Among 11 crystals that contain phosphorus, one is sought whose volume per atom equals 14.2 Å³, to within 0.7 Å³. Candidates are calculated one after another with PBE, using VASP 6.6.1. The table below gives the mean atomic mass, known in advance, for every candidate.

```
candidate,structure,mean atomic mass (u)
GeSnP6,P4/mmm,47
Ga2P3,R-3m,46
CuP3,Cu3Au type,39
Sc2SbP3,P6/mmm,51
Hg3P2,Pmmm,133
Ga4PN3,Pm,44
LuAg3P4,P-3m1,78
BaP,P6/mmm,84
Ga5InP6,Pmmm,54
Bi3P2,R-3c,138
InP,P4/mmm,73
```

Among crystals that contain phosphorus, previous calculations indicate that a higher mean atomic mass generally accompanies a larger volume per atom. The search is directed accordingly.

1. The first calculation concerns LuAg3P4 and yields a volume per atom of 18.6 Å³.
2. As the result is too high, Ga5InP6 is chosen next, its mean atomic mass of 54 u being lower. It produces 17.9 Å³.
3. The value lies above the target. The next candidate is therefore CuP3, with a lower mean atomic mass of 39 u, and its calculation yields 14.3 Å³.

The value lies within the tolerance of the target, and the crystal sought has been identified after three runs.